The aim is to find the biaxial strain in the (10-10) plane at which the band gap of SiO2 (P6_222) equals 5.52 eV to within 0.01 eV. I use PBEsol calculations carried out with VASP. I could only run calculations at -1, 0, +1 and +2 %, so the answer is restricted to these settings.

I begin at +2 %, where I find 5.36 eV.

I began at an extreme of the setting range and obtained a value below the target. That left settings on one side only, and I continued with 0 %, which yielded 5.52 eV. The result agrees with 5.52 eV within the tolerance, which concluded the search. In total I made two runs.